### Finding a crystal with a set ionisation energy among films that contain lanthanum

The question is which of 10 films that contain lanthanum reaches an ionisation energy of 8.032 eV, within 0.200 eV. We answer it by calculating one candidate after the other with HSE06 in VASP 6.6.1. The atomic positions and cell shapes come from an earlier relaxation with PBEsol.

Earlier calculations have already provided the band gap for all candidates. They are collected in the following table.

\begin{tabular}{lrrr}
\hline
candidate & crystal structure & film & band gap (eV) \\
\hline
KLaTiO4(100) & P4/nmm & 9.5 Å & 4.1 \\
La2Zn2SbAsO2(100) & – & 8 Å, As at the surface & 1.5 \\
LaTaSi2O8(100) & I-4m2 & 10.3 Å & 4.6 \\
LaGdO3(11-20) & – & 7 Å, La at the surface & 3.6 \\
LaZnSbO(100) & – & 8 Å, Sb at the surface & 1.2 \\
LaYSc2O6(010) & Cm & 6.9 Å & 3.9 \\
LaTeF(100) & P4/nmm & 10.6 Å & 2.0 \\
La2YCu3O6(110) & C2/m & 7.2 Å & 3.7 \\
La2ScInO6(010) & P2\_1/c & 8.5 Å & 4.1 \\
LaCl3(0001) & P6\_3/m & 8.6 Å & 5.9 \\
\hline
\end{tabular}

To choose the next candidate, we use a trend seen in earlier results for films that contain lanthanum: where the band gap is larger, the ionisation energy is mostly higher as well.

The search opens with LaYSc2O6(010). Its ionisation energy is 5.361 eV.

Since we are below the target, we choose a crystal with a larger band gap. LaCl3(0001), at 5.9 eV, gives 7.954 eV.

This value is within the tolerance, so this crystal is the one we wanted.